### Search over thickness of a film with (010) faces for a target ionisation energy of AlGa3As2P2 (Cm)

Which thickness of a film with (010) faces gives AlGa3As2P2 (Cm) an ionisation energy of 5.50 eV, to within 0.01 eV? This is determined by calculations with PBEsol in Quantum ESPRESSO. The available settings are 3.9, 5.9, 7.9 and 9.8 Å, and runs at any other setting are not possible.

Starting at 9.8 Å gives 5.22 eV. Because the first run sat at the edge of the range and its value was too low, the search can only move in one direction. 5.9 Å is next and yields 5.29 eV. The change was in the right direction but too small. A run further on, at 3.9 Å, yields 5.50 eV. This is within the tolerance, and the search ends after three runs.